### A search among crystals that contain bismuth for a wanted mean nearest-neighbour distance

We seek, among 12 crystals that contain bismuth, a crystal with a mean nearest-neighbour distance of 2.05 Å. A deviation of 0.04 Å is accepted. Each candidate is calculated separately with rMS-RPBEl, using VASP.

The table gives the mean atomic mass of each candidate. These values are known in advance.

<table>
<tr><th>candidate</th><th>mean atomic mass (u)</th></tr>
<tr><td>Ba2BiAsO6 (Fm-3m)</td><td>65.5</td></tr>
<tr><td>Sn3Bi (I-42d)</td><td>141.3</td></tr>
<tr><td>Bi2SeO2 (I4/mmm)</td><td>105.8</td></tr>
<tr><td>Ga3InBBi5 (R3m)</td><td>138.0</td></tr>
<tr><td>Bi2TeO2 (I4/mmm)</td><td>115.5</td></tr>
<tr><td>YBi (CsCl type)</td><td>148.9</td></tr>
<tr><td>Ba2BiPO6 (Fm-3m)</td><td>61.1</td></tr>
<tr><td>Ba2BiSbO6 (R-3)</td><td>70.1</td></tr>
<tr><td>MgBi2O6 (C2/m)</td><td>59.8</td></tr>
<tr><td>BaBiO3 (R-3)</td><td>78.9</td></tr>
<tr><td>Ga2BiAs (P-4m2)</td><td>105.8</td></tr>
<tr><td>Bi4TeSeO4 (Cmmm)</td><td>110.6</td></tr>
</table>

We draw on earlier results for crystals that contain bismuth. In these, a higher mean atomic mass usually comes with a larger mean nearest-neighbour distance. The search is guided accordingly.

A first calculation, for Ga3InBBi5, gives a mean nearest-neighbour distance of 2.68 Å. This is too high. The next candidate should have a lower mean atomic mass. We take BaBiO3, with a mean atomic mass of 78.9 u. It gives 2.29 Å. The result lies above the target. We therefore turn to a crystal with a lower mean atomic mass: MgBi2O6, at 59.8 u. Its value is 2.06 Å. This is the crystal we were looking for.